### Locating the pressure at which KSn2Cl5 (I4/mcm) attains a given effective hole mass

We seek the pressure at which the effective hole mass of KSn2Cl5 (I4/mcm) equals 1.44 mₑ to within 0.03 mₑ. The calculations use PBE as implemented in the unnamed plane-wave code. Runs are limited to 0, 1, 2 and 4 GPa, and no intermediate settings are available.

A first calculation is made at 0 GPa and gives 1.69 mₑ. A value that is too high at the outermost setting leaves only one direction for the search. The next run therefore used 1 GPa, and the value obtained was 1.43 mₑ.

The target value is thus reached within the tolerance, and the search ends at this point. The interpolated setting for exactly 1.44 mₑ is about 0.96 GPa.